The task is to find, among 14 crystals that contain palladium, a crystal with a volume per atom of 16.07 Å³, to within 0.10 Å³, calculating one candidate at a time with PBE in SIESTA 5.4.2.

Here is the mean atomic mass for each candidate, known before we start:

```
candidate           mean atomic mass (u)
MgPd (CsCl type)                   65.36
PdIrSi2 (Pmn2_1)                   88.70
MnFeNi3Pd3 (P4mm)                  75.77
Fe2CoPd (Cmmm)                     69.26
Ni3Pd3Si2Ge (P-6)                  69.35
PdRuSiGe (Pmn2_1)                  77.05
MnFe4Pd2Pt (Pmmm)                  85.78
NiPdGe2 (Pmn2_1)                   77.59
PdIr2RuGe4 (Pm)                   110.31
Ti3CoPd2Ge3 (Amm2)                 70.36
Zn4Ag3Pd (R-3m)                    86.44
FeNiPdRh (Pmmm)                    80.97
Pd6GeBi (R-3m)                    115.02
Au2PdSn3 (R-3c)                   142.75
```

What guides the choice is a trend in earlier results for crystals that contain palladium: where the mean atomic mass is higher, the volume per atom is mostly larger too.

Our first pick is Ni3Pd3Si2Ge. It comes out at 13.21 Å³. We're below the target, so we pick PdIrSi2, whose mean atomic mass of 88.70 u is higher. That gives 14.74 Å³. The linear estimate from the last two results is a mean atomic mass of about 105.52 u. Of those left, PdIr2RuGe4 is nearest, with 110.31 u, and it comes out at 16.05 Å³. With that result, close to 16.07 Å³, this crystal is the one the search was looking for.